At which strain along [100] under uniaxial stress does the mean nearest-neighbour distance of Si5GeC4 (Imm2) come to 1.9368 Å, within 0.0006 Å? Calculations with PET-MAD-S 1.6 in UPET answer this. Runs can only be set up at the following settings: -2, -1, 0, +1 and +2 %.

A first calculation at 0 % yields 1.9440 Å.

So far the result is too high, and it is known that stretching a crystal usually moves its atoms apart. The search therefore continues with -1 % and obtains 1.9416 Å.

Drawing a straight line through the last two results gives an estimate of about -3.0 %. We run at -2 %, the nearest available setting, and get 1.9365 Å.

With this, the result is within the tolerance and we stop after three runs.

All the runs from this section are collected in the following table, in the order they were carried out.

| strain (%) | mean nearest-neighbour distance (Å) |
|---|---|
| 0 | 1.9440 |
| -1 | 1.9416 |
| -2 | 1.9365 |